At which share of Sn replaced by Ge does the density of VSnH (P-6m2) reach 7.15 g/cm³, within 0.04 g/cm³? To answer this, we ran PBE calculations in GPAW. Runs exist for 0, 25, 50, 75 and 100 % and for no other settings.

We start at 100 %, which gives 6.46 g/cm³. At the end of the range, the first run gave a value that is too low. That leaves settings on one side only. Next is 75 %, which gives 6.70 g/cm³. Drawing a straight line through the last two results puts the target near 28 %. The nearest setting we can use is 25 %, with a result of 7.14 g/cm³. That is within the tolerance, so the search stops here.